The aim is the share of S replaced by Se at which MoS2 (single layer) has a lattice parameter a of 3.2166 Å, to within 0.0100 Å. Calculations use Stillinger-Weber in LAMMPS. Only the settings 0, 16.7, 50, 83.3 and 100 % are available for calculation, and no values in between can be run.

The first run, at 100 %, gives 3.3114 Å.

The search began at the limit of the available settings, and the result there was too high. With only one direction left open, the next run took 83.3 % and returned 3.2810 Å.

A linear estimate puts the target at roughly 48 %, so the next run is at 50 %, the closest setting. It gives 3.2185 Å.

Since the result is within the tolerance, the search ends.